We ask what biaxial strain in the (0001) plane brings the maximum zone-centre phonon frequency without LO shift of Al2GaAsP2 (P3m1) to 425.98 cm⁻¹, allowing a deviation of 0.40 cm⁻¹. The answer is sought through calculations with PBEsol in VASP. Only the settings 0, +1, +2 and +3 % are open to calculation, which means that the value in question has to be located within this fixed set.

The search opens with a run at 0 %, which gives 432.41 cm⁻¹.

The search began at an end of the available settings, where the result proved too high. With every remaining option on the opposite side, the natural next step was +1 %, and it produced 428.89 cm⁻¹.

On a linear estimate based on the last two runs the target lies at roughly +1.8 %. Of the settings available, +2 % comes closest, and there the result is 426.02 cm⁻¹.

With this value inside the tolerance, the search comes to an end.